For LiI (wurtzite), we look for the biaxial strain in the (0001) plane that gives a volume per atom of 31.06 Å³ within 0.04 Å³, using PBEsol calculations in Quantum ESPRESSO. The setup permits runs at -2.25, -1.5, -0.75 and 0 %. No intermediate or further settings enter the calculation.

The first run, at 0 %, gives 31.78 Å³. The current value is too high. Since stretching a crystal usually gives it more volume, the search moves to -1.5 %, which gives 31.31 Å³. The last two runs define a line that meets the target at roughly -2.30 %. We take the nearest setting, -2.25 %, and get 31.06 Å³. With this result inside the tolerance around the target of 31.06 Å³, the search concludes after three runs.

The table below lists all runs described above, in the order in which we make them.

\begin{tabular}{lr}
\hline
strain (\%) & volume per atom (Å³) \\
\hline
0 & 31.78 \\
-1.5 & 31.31 \\
-2.25 & 31.06 \\
\hline
\end{tabular}